LDA calculations in VASP 6.6.1 locate the pressure that gives SrPd2As2 (I4/mmm) a mean nearest-neighbour distance of 2.600 Å, within 0.004 Å. We can run calculations only at 0, 2, 4 and 8 GPa.

The first run, at 4 GPa, gives 2.631 Å.

The current result is too high, and pressure usually brings the atoms closer together. The search therefore tries 8 GPa next and obtains 2.598 Å.

That result meets the tolerance, and the search ends after two runs.